Finding the pressure at which HfV4C3 (P6_3/mmc) reaches a chosen mean nearest-neighbour distance

For HfV4C3 (P6_3/mmc), the question is what pressure gives a mean nearest-neighbour distance of 2.139 Å, within 0.001 Å. Runs at different settings were calculated in UPET with PET-MAD-S 1.6. Only a fixed set of settings is available for the runs, namely 0, 2.5, 5 and 7.5 GPa.

A first run is made at 5 GPa, and it gives 2.132 Å. At this stage the value is too low. Since pressure usually brings the atoms closer together, the search moved to 0 GPa, and the calculation there gave 2.145 Å.

A straight line through the last two runs reaches the target at about 2.3 GPa. The nearest setting available is 2.5 GPa, which gives 2.138 Å. The result is within the tolerance, so the search is complete after three runs.

All of these runs are collected in the following table, in the order they were carried out.

```
pressure (GPa),mean nearest-neighbour distance (Å)
5,2.132
0,2.145
2.5,2.138
```